Which of 11 crystals of space group P3m1 that contain nitrogen has a density of 7.4 g/cm³, within 0.3 g/cm³? We answer this by calculating the density of one candidate after another with SevenNet-l3i5 in SevenNet.

The mean atomic mass, known beforehand for all candidates, is given in the table below.

| candidate | mean atomic mass (u) |
|---|---|
| NbWCN | 75.69 |
| B3AsPN | 25.39 |
| ZrTaCN | 74.55 |
| Zr3CrMo2N6 | 50.13 |
| Al3InN4 | 31.47 |
| In3SbAsN | 92.52 |
| Y2Sc3BN6 | 33.96 |
| VWCN | 65.20 |
| HfTiVN3 | 53.22 |
| In3As2N | 84.72 |
| RuMoCN | 55.76 |

For crystals of space group P3m1 that contain nitrogen, earlier results indicate that the density is mostly higher where the mean atomic mass is higher. This trend guides the search.

1. For ZrTaCN, the first candidate, the density comes out as 10.1 g/cm³.
2. To lower the result, we select HfTiVN3, with a lower mean atomic mass of 53.22 u. Its value is 8.9 g/cm³.
3. From the last two results, a linear estimate suggests a mean atomic mass of about 26.56 u. Among the remaining crystals, B3AsPN (25.39 u) is closest, and its value is 4.0 g/cm³.
4. A straight line through the last two results puts the target at a mean atomic mass of about 44.70 u. Of the remaining candidates, Zr3CrMo2N6 comes nearest (50.13 u), and it gives 7.5 g/cm³.

This matches the target of 7.4 g/cm³, so the search ends with this crystal.